Searching among crystals that contain hafnium for a target formation energy

I searched 14 crystals that contain hafnium for one with a formation energy of -1.406 eV/atom, allowing 0.100 eV/atom either way. The formation energy of each candidate came from a separate SevenNet-l3i5 calculation in SevenNet. Previous calculations provide the mean nearest-neighbour distance of all candidates, as follows:

| candidate | mean nearest-neighbour distance (Å) |
|---|---|
| Zr3HfO8 (C2/c) | 2.0756 |
| Hf3Si2Ge2SnO16 (C2) | 1.7954 |
| SrHf2SnO6 (Amm2) | 2.1220 |
| HfTi3S8 (Cmmm) | 2.3947 |
| HfTi3S2O6 (C2/m) | 2.0279 |
| Hf3SiO8 (P2/m) | 1.9630 |
| HfSnO4 (P-4m2) | 2.0465 |
| HfTiNb2O8 (Pmm2) | 2.0065 |
| HfTiTa2N4 (P2/m) | 2.1849 |
| HfCoNi2Si4 (Pm) | 2.3550 |
| HfW2C3 (P-3m1) | 2.1981 |
| ZrHfO4 (Cmmm) | 2.1035 |
| Hf3CrMo2N6 (P3m1) | 2.1864 |
| HfCu4SnO8 (P2/m) | 1.9498 |

Earlier results for crystals that contain hafnium show that those with a larger mean nearest-neighbour distance mostly have a higher formation energy. That gives a sensible way to choose which candidate to try. I started with Hf3CrMo2N6, which gives -0.895 eV/atom. The result is above the target. I therefore moved to a crystal with a smaller mean nearest-neighbour distance, namely ZrHfO4 (2.1035 Å), which gives -3.412 eV/atom. Drawing a straight line through the last two points, the target should lie near a mean nearest-neighbour distance of 2.1696 Å. The closest remaining candidate is HfTiTa2N4 at 2.1849 Å, which gives -1.369 eV/atom. That is close enough to -1.406 eV/atom, so the search stops with this crystal.